## Finding the biaxial strain in the (10-10) plane that gives Ta4MoC5 (R-3m) a target mean nearest-neighbour distance

For Ta4MoC5 (R-3m), I need the biaxial strain in the (10-10) plane that brings the mean nearest-neighbour distance to 2.209 Å, within 0.001 Å. The runs use PBEsol in Quantum ESPRESSO. Runs are possible at -1.5, -0.75, 0, +0.75 and +1.5 % only.

At 0 % the result is 2.205 Å. The value so far is too low. Since stretching a crystal usually moves its atoms apart, I moved to +0.75 %, which gave 2.207 Å.

A straight line through the last two runs reaches the target at about +1.50 %. The nearest setting available is +1.5 %, which gives 2.209 Å. That is within the tolerance, so I stop here.